Search across 12 crystals of space group R3 that contain oxygen. Target minimum optical phonon frequency: 142.4 cm⁻¹ ± 4.0 cm⁻¹. Each candidate is run with PET-OMat-S in UPET. Bulk modulus of the candidates, from earlier calculations:

| candidate | bulk modulus (GPa) |
|---|---|
| CrCuGe2O6 | 156.13 |
| Sc2TiBiO6 | 130.61 |
| AlRu2BiO6 | 188.80 |
| V2IrRuO6 | 208.11 |
| Fe3TeO6 | 119.25 |
| Hf2FeAgO6 | 157.18 |
| ScFe2RuO6 | 187.20 |
| FeRuSb2O6 | 49.25 |
| HfTi2MnO6 | 172.21 |
| Al2RuBiO6 | 164.23 |
| ZrTi2MnO6 | 171.74 |
| AlFe3O6 | 196.76 |

Earlier results for crystals of space group R3 that contain oxygen show that a higher bulk modulus mostly comes with a higher minimum optical phonon frequency. This guides the choice of candidate. AlFe3O6 is run first and gives 180.5 cm⁻¹. This is too high, so a crystal with a lower bulk modulus comes next: CrCuGe2O6, whose bulk modulus is 156.13 GPa. It gives 92.2 cm⁻¹. Line through the last two results: bulk modulus ≈ 179.23 GPa. Nearest candidate left is HfTi2MnO6 at 172.21 GPa. It gives 141.9 cm⁻¹. The result is close enough to 142.4 cm⁻¹, so this crystal is the one. Search finished.